The task is to find a crystal with an ionisation energy of 5.344 eV, within 0.050 eV, among 9 films with (010) faces. Calculations run one by one with PBE in GPAW 26.7.0. For each candidate, the band gap is already known from earlier calculations. The values are:

```
candidate          crystal structure              film  band gap (eV)
CuAgS(010)                      Cmcm             6.8 Å           0.69
In2Sb2Te5Se(010)                  Cm             4.3 Å           1.65
Al3Ga2Sb3As2(010)                 Cm             4.3 Å           1.50
NaAlO2(010)                   Pna2_1             3.5 Å           2.60
SiGe5(010)                      Imm2   6.0 Å, H-capped           1.24
SiGe(010)                       Amm2  13.9 Å, H-capped           0.86
AlGa3S6(010)                      Cm             3.7 Å           1.34
Ba6SiGeI4(010)                  Fdd2             3.6 Å           0.52
Cd4Se3S(010)                      Cm             8.7 Å           1.58
```

Guide for this search: among films with (010) faces, those with a larger band gap mostly have a higher ionisation energy. This comes from earlier results.

SiGe5(010) is calculated first. It gives 4.753 eV. The value is too low, so the search moves to a larger band gap. In2Sb2Te5Se(010) has 1.65 eV, and its result is 5.324 eV. The target was 5.344 eV. This crystal meets it. No further candidates are needed.